We search 10 crystals of space group P-43m for a formation energy of -0.4111 eV/atom, within 0.0300 eV/atom. Candidates are calculated one by one with HSE06 in VASP 6.6.1. The table below shows the volume per atom of each candidate, as found in earlier calculations.

\begin{tabular}{lr}
\hline
candidate & volume per atom (Å³) \\
\hline
ZnPb3Te4 & 42.720 \\
Ti4Pd3PtGe4 & 17.181 \\
Hg3PbTe4 & 38.564 \\
Al4Sb3P & 26.867 \\
Cd3PbTe4 & 38.434 \\
Ga3InAs4 & 24.222 \\
Ca4H3F5 & 13.567 \\
Nb4Co4SiGe3 & 14.765 \\
MnBe3Se4 & 19.159 \\
Ga4Sb3P & 26.559 \\
\hline
\end{tabular}

Earlier results on crystals of space group P-43m show volume per atom and formation energy rising together in most cases. So a larger volume per atom points to a higher formation energy.

We start with Ti4Pd3PtGe4, which gives -0.8153 eV/atom. Since the value is too low, the next candidate has a larger volume per atom. That is Ga3InAs4, with 24.222 Å³. Its result is -0.4289 eV/atom. The target was -0.4111 eV/atom, and this crystal meets it. We stop after two runs.